### A search over biaxial strain in the (100) plane for a chosen band gap of ZnCdSeS (Pmm2)

For ZnCdSeS (Pmm2), the question was at which biaxial strain in the (100) plane its band gap would equal 0.83 eV, to within 0.01 eV. Runs with PBEsol in GPAW 26.7.0 were made to answer it. Runs were possible at 0, +0.75, +1.5 and +2.25 % and at no intermediate or further settings.

Starting at 0 %, the first result was 0.91 eV.

Since the first run was at the limit of the range and gave too high a value, every remaining candidate lay on one side of it. The following run used +1.5 % and returned 0.75 eV.

Drawing a straight line through the last two results placed the target near +0.75 %. The closest setting available was +0.75 %, and it gave 0.83 eV.

The search was therefore finished, having reached 0.83 eV within the tolerance.